The task is to pick, from 8 crystals of space group R-3m that contain lead, a crystal whose maximum atomic spin moment is 3.4 μB, within 0.1 μB. The maximum atomic spin moment is computed with PBEsol in VASP, one candidate after another.

From earlier calculations, the mean nearest-neighbour distance of each candidate is already known:

| candidate | mean nearest-neighbour distance (Å) |
|---|---|
| Co3Pb2S2 | 2.31 |
| Fe6SiPb | 2.36 |
| Co3Pb2 | 2.54 |
| EuPbS2 | 2.90 |
| Mn2GaNi4Pb | 2.44 |
| Mn2GaCo4Pb | 2.41 |
| Fe3Pb2 | 2.58 |
| Ti2Fe4PbC | 2.14 |

Earlier results for crystals of space group R-3m that contain lead suggest that a larger mean nearest-neighbour distance usually goes with a larger maximum atomic spin moment, and we use that to guide the choice. For the first calculation I took Mn2GaCo4Pb. The result is 2.9 μB. Since the result is too low, I moved to a crystal with a larger mean nearest-neighbour distance, namely Mn2GaNi4Pb (2.44 Å), which gives 3.4 μB. This crystal matches the target within tolerance, which ends the search.